The question is at which strain along [100] under uniaxial stress the volume per atom of MgCdSn2O6 (Cm) comes to 13.566 Å³, within 0.008 Å³. The runs use PBE in VASP 6.6.1. Only the settings -3, -2, -1 and 0 % can be computed.

Start at 0 %. The run gives 13.666 Å³.

Result so far: too high. From physics, stretching a crystal usually gives it more volume. The search therefore continues with −2 %, which gives 13.563 Å³.

This is close enough. The search stops.

An interpolation between runs gives about −1.94 % for exactly 13.566 Å³.